This search finds the strain along [1-100] under uniaxial stress for which MgHgTeSe (R3m) reaches a density of 5.90 g/cm³, with a tolerance of 0.01 g/cm³. Runs use PBEsol in VASP. Calculations can be set up at -4.5, -3, -1.5 and 0 % and at no other settings.

A first calculation at -3 % yields 5.93 g/cm³.

The current value is too high, and stretching a crystal usually lowers its density. The search therefore moves to -1.5 %. The result there is 5.90 g/cm³.

The result lies within the tolerance, and no further runs are needed.